The aim is to find the strain along [1-100] under uniaxial stress at which GaIn3Te2Se2 (P3m1) has a band gap of 0.92 eV (tolerance 0.01 eV). Calculations were run with HSE03 in VASP. The crystal structures had been relaxed beforehand with PBE+D3(BJ), not with the method used for these calculations. The available settings are limited to -4.5, -3, -1.5 and 0 %.

Starting at 0 %, the value obtained is 0.67 eV. An undershoot at the very first run, which used the outermost setting, leaves a single direction open. Moving one step in that direction, to −3 %, gives 0.86 eV.

Drawing a straight line through the last two results puts the target near −3.9 %. At −4.5 %, the nearest setting available, the value is 0.92 eV. The result falls within the tolerance, which completes the search.